The goal here is to find the thickness of a film with (11-20) faces at which ScCu2IN2 (P-6m2) has a work function of 4.82 eV, within 0.01 eV. We answer this with LDA, using CP2K. Note the two steps: the structures were relaxed with r2SCAN, and the properties were calculated afterwards with a different method. The set of allowed settings is limited to 4.8, 6.5, 8.1 and 9.7 Å.

At 4.8 Å, the first run gives a value of 4.95 eV. The first run was made at an extreme setting, and the result was above the target. This leaves settings on one side only. We therefore try 6.5 Å next and obtain 4.83 eV. With this result close enough to 4.82 eV, the search ends after two runs.